Matching a wanted volume per atom within crystals of space group R-3m

Among 10 crystals of space group R-3m, we search for one whose volume per atom is 21.820 Å³ within 0.600 Å³. The candidates are calculated one by one with HSE06, using VASP. Each candidate's mean atomic mass is already available and is shown in the table.

| candidate | mean atomic mass (u) |
|---|---|
| ScAuSe2 | 100.0 |
| ScAuS2 | 76.5 |
| AuIrS2 | 113.3 |
| ScCuS2 | 43.2 |
| ScAuTe2 | 124.3 |
| InSb | 118.3 |
| ScAuO2 | 68.5 |
| ZnCN2 | 26.4 |
| NaN3 | 16.3 |
| Sc4Cu3AgO8 | 37.9 |

For crystals of space group R-3m, earlier calculations show that the volume per atom is mostly larger where the mean atomic mass is higher. We made use of this trend when choosing candidates.

The first candidate is NaN3, and its volume per atom comes out as 14.870 Å³.

Since the value is too low, the next choice is ScCuS2, with a higher mean atomic mass of 43.2 u. Its result is 21.985 Å³.

That matches the target of 21.820 Å³, and the search stops after two runs.